Selecting from crystals of four elements a crystal with a required maximum zone-centre phonon frequency without LO shift

Which of 14 crystals of four elements has a maximum zone-centre phonon frequency without LO shift of 313.6 cm⁻¹, within 30.0 cm⁻¹? To find out, the maximum zone-centre phonon frequency without LO shift was calculated for one candidate after another with rev-vdW-DF2 in VASP.

The following table shows the mean nearest-neighbour distance of each candidate, which was obtained in earlier calculations.

| candidate | structure | mean nearest-neighbour distance (Å) |
|---|---|---|
| Al2B2SbN3 | Pmm2 | 1.660 |
| SnPbNF | Pmm2 | 2.275 |
| CdSnBiSb | Pmm2 | 3.053 |
| AlBCO | P3m1 | 1.711 |
| AlSnPS | P3m1 | 2.446 |
| WMoTe2S2 | P-6m2 | 2.583 |
| ZnSnSeS | P-6m2 | 2.505 |
| Ge3SnTe2Se2 | Pm | 2.710 |
| WMo3Te6Se2 | P-6m2 | 2.674 |
| WMoTe3S | P3m1 | 2.636 |
| KSn2AsBr2 | P-6m2 | 3.092 |
| PtSnSe2S2 | Cm | 2.491 |
| PdPtSe2S2 | P2_1 | 2.309 |
| Al2TlPC | P4mm | 2.244 |

The choice of candidates was guided by earlier results for crystals of four elements, in which a larger mean nearest-neighbour distance is mostly accompanied by a lower maximum zone-centre phonon frequency without LO shift.

I began with AlBCO, which gives 990.2 cm⁻¹.

The value is above the target, so the next candidate has a larger mean nearest-neighbour distance. This is ZnSnSeS (2.505 Å), which gives 358.2 cm⁻¹.

Based on a straight line through the last two results, the mean nearest-neighbour distance needed is about 2.561 Å. The closest remaining candidate is WMoTe2S2 (2.583 Å), giving 422.8 cm⁻¹.

Contrary to the rule of thumb, WMoTe2S2 is further from the target, so other factors besides the mean nearest-neighbour distance must play a part. The search continues. Since the result is too high, I moved to Ge3SnTe2Se2, whose mean nearest-neighbour distance is larger at 2.710 Å, and this gives 186.5 cm⁻¹.

A linear estimate based on the last two results suggests a mean nearest-neighbour distance of about 2.642 Å. Of the remaining crystals, WMoTe3S (2.636 Å) lies nearest to this, and its result is 390.2 cm⁻¹.

As this is too high, a crystal with a larger mean nearest-neighbour distance was needed, and WMo3Te6Se2, at 2.674 Å, gives 309.7 cm⁻¹.

Since this is within the tolerance, the search ended here with the crystal that was being looked for, having needed six runs.